**Finding a set defect formation energy among tantalum vacancies in crystals that contain carbon**

This search covers 11 tantalum vacancies in crystals that contain carbon. The target defect formation energy is 3.841 eV, within 0.070 eV. Candidates are calculated one after the other with r2SCAN in the unnamed plane-wave code. The candidates and their maximum shift of a host atom, as known from earlier calculations, are as follows.

| candidate | crystal structure | defect | max. shift of a host atom (Å) |
|---|---|---|---|
| ZrTa2C3 | P-3m1 | Ta vacancy, cell of 23 atoms | 0.08 |
| Ta3NbC4 | Cmmm | Ta vacancy (site 1 of 2), cell of 31 atoms | 0.10 |
| HfTa2NbC4 | C2/m | Ta vacancy, cell of 31 atoms | 0.13 |
| Ta4GeC3 | P-43m | Ta vacancy, cell of 63 atoms | 0.36 |
| ZrTa4C5 | C2/m | Ta vacancy (site 1 of 2), cell of 29 atoms | 0.14 |
| TiTaC | Imma | Ta vacancy, cell of 23 atoms | 0.15 |
| TaWC | P3m1 | Ta vacancy, cell of 26 atoms | 0.08 |
| TiTaNb2C4 | P2/m | Ta vacancy, cell of 31 atoms | 0.09 |
| TaNb3C3 | R3m | Ta vacancy, +1.5% biaxial strain in the (0001) plane, cell of 27 atoms | 0.13 |
| Ta2CN | P3m1 | Ta vacancy (next to 3 C and 1 N), cell of 35 atoms | 0.64 |
| Ta5NbC3 | Cm | Ta vacancy (site 2 of 5), cell of 35 atoms | 0.09 |

For tantalum vacancies in crystals that contain carbon, earlier results link maximum shift of a host atom and defect formation energy. A larger maximum shift of a host atom mostly comes with a lower defect formation energy. The choice below follows this.

The first candidate, the Ta vacancy in TiTaC, gives 4.294 eV. The last result is too high, so the search moves to a larger maximum shift of a host atom. The Ta vacancy in Ta4GeC3 (0.36 Å) gives 3.884 eV. It matches 3.841 eV within the tolerance. The search ends with this crystal.